Aim: find the pressure at which Zn3Al2Pd3 (Pmm2) has a lattice parameter a of 4.166 Å (tolerance 0.004 Å). Method: PBE, run in VASP. We are restricted to 0, 3, 6, 9 and 12 GPa. Any other setting cannot be run.

First run at 0 GPa: 4.240 Å.

The result is too high, and pressure usually shortens the lattice parameters. Moved to 6 GPa accordingly, which gives 4.203 Å.

The last two runs, joined by a straight line, meet the target at roughly 12.0 GPa. Using 12 GPa, the nearest available, gives 4.168 Å.

This is close enough to 4.166 Å, so the search ends here, after three runs.